### Finding the share of Te replaced by Se that gives AgInTe2 (I-42d) a chosen mean nearest-neighbour distance

At which share of Te replaced by Se does the mean nearest-neighbour distance of AgInTe2 (I-42d) reach 2.705 Å, within 0.020 Å? Calculations with PBEsol in VASP answer this. Runs are possible at 0, 25, 50, 75 and 100 %, and not at any setting in between.

The result of the first run, at 25 %, is 2.669 Å. The value is below the target, and a single run does not show which way to go. A second run at 75 % gives 2.627 Å. The result moved further from the target, so the next setting is 0 %, on the other side. It gives 2.762 Å. Between 0 % and 25 %, two neighbouring settings, the result passes the target of 2.705 Å, yet neither run lands within the tolerance. The best available setting is 25 %, which gives 2.669 Å. Joining the two results with a straight line suggests about 15 %.